## A search among crystals that contain germanium for a prescribed band gap

Among 16 crystals that contain germanium, a crystal is sought whose band gap equals 1.772 eV to within 0.200 eV. Candidates are calculated one after the other with PBE in ABINIT.

Earlier calculations provide the formation energy for each candidate, as given in the following table.

```
candidate            formation energy (eV/atom)
Mg4SiGeO8 (P3m1)                          -2.50
HfGeSn2O8 (Immm)                          -1.99
HfGeO4 (Pnc2)                             -2.47
GeSn3O8 (C2/m)                            -1.54
Ti8Si5Ge3 (Pm)                            -0.57
ZnGeO2 (Pmn2_1)                           -1.12
Si5Ge (P3m1)                               0.01
Zr4HgGeC2 (P-6m2)                         -0.76
Si2GeN4 (spinel)                          -0.67
GeSb2Te2Se2 (I-4m2)                       -0.06
Sc2SiGeO7 (Cm)                            -2.82
Co2NiGe6 (P-3m1)                          -0.15
ZrGeO4 (P4/nbm)                           -2.47
Ti4ZnGeC2 (P-6m2)                         -0.72
Li4GeO4 (Cmcm)                            -1.99
GeSn (zinc blende)                         0.03
```

For crystals that contain germanium, earlier results indicate that the band gap is mostly smaller where the formation energy is higher. The choice of the next candidate follows this.

The first crystal calculated is Li4GeO4, with the result 4.209 eV. This is too high, so a crystal with a higher formation energy is taken next: Ti8Si5Ge3, whose formation energy is -0.57 eV/atom. It gives 0.000 eV. A straight line through the last two results puts the target at a formation energy of about -1.17 eV/atom. Of those left, ZnGeO2 comes nearest (-1.12 eV/atom), and it gives 1.815 eV. This crystal is therefore the one sought, and the search ends.